Which of 9 crystals that contain silicon has a band gap of 1.71 eV, within 0.20 eV? We calculate the band gap for one candidate at a time with HSE06@PBE in GPAW 26.7.0. Before these calculations, all structures had been relaxed with r2SCAN.

The table lists the mean atomic mass of each candidate. These values are already known.

| candidate | structure | mean atomic mass (u) |
|---|---|---|
| MgCdSi2As4 | I-4 | 61.57 |
| SiGeO4 | Imm2 | 27.45 |
| Si7Sn | P-4m2 | 39.41 |
| SiGe | Pmma | 50.36 |
| Si8GeSn3 | C2 | 54.45 |
| HgSiH2O4 | Pmc2_1 | 36.84 |
| Si3SnC2 | P321 | 37.83 |
| Zn2SiSnO6 | P2_1/c | 37.35 |
| SiO2 | Ama2 | 20.03 |

Earlier results for crystals that contain silicon show that those with a higher mean atomic mass mostly have a smaller band gap. This guides the choice. First we calculate SiGe. The band gap is 0.88 eV. Too low. We pick a candidate with a lower mean atomic mass, Si7Sn (39.41 u). The result is 0.80 eV. Against the rule of thumb, Si7Sn moved away from the target. Other factors than mean atomic mass matter too. We go on. As the result is below the target, the next candidate should have a lower mean atomic mass. HgSiH2O4, at 36.84 u, comes out at 2.32 eV. The last two results give a linear estimate: a mean atomic mass of about 37.87 u. Of the candidates left, Si3SnC2 is closest, at 37.83 u. It gives 1.52 eV. The search is complete. This is the crystal it was looking for.